### Search over share of Ni replaced by Pd for a chosen lattice parameter a in Ni3Pt2 (C2/m)

The lattice parameter a of Ni3Pt2 (C2/m) is to be brought to 8.5824 Å, within 0.0300 Å, by adjusting the share of Ni replaced by Pd. Each setting is calculated with EAM using LAMMPS 22 Jul 2025. Calculations are available only at the following settings: 0, 33.3, 66.7 and 100 %.

At 100 %, the first run yields 8.7236 Å. With the first value too high at an end of the available range, all remaining settings lie on one side of it. Next comes 33.3 %, at which the result is 8.3651 Å. The last two runs, joined by a straight line, point to about 74 %. The nearest setting that can be used is 66.7 %, giving 8.5956 Å. This is within the tolerance, and the search ends after three runs.

The table below lists every run described above, in the order in which it was carried out.

| share replaced (%) | a (Å) |
|---|---|
| 100 | 8.7236 |
| 33.3 | 8.3651 |
| 66.7 | 8.5956 |